The pressure required for a chosen lattice parameter c in TiSi2 (Fddd)

The problem is to find the pressure at which the lattice parameter c of TiSi2 (Fddd) reaches 8.5510 Å, within 0.0050 Å. Calculations with optB88-vdW in SIESTA are used to answer it. Runs may be carried out at 0, 2, 4 and 6 GPa, and at no other settings.

The first run, at 0 GPa, gives 8.6126 Å. Because pressure usually shortens the lattice parameters, a result that is too high tells us on which side of the current setting to look. The next run uses 2 GPa and yields 8.5814 Å. From a linear estimate based on the last two runs, the target should be reached at about 3.9 GPa. The run at 4 GPa, the nearest possible setting, gives 8.5503 Å. This agrees with the target within the tolerance, and the search concludes.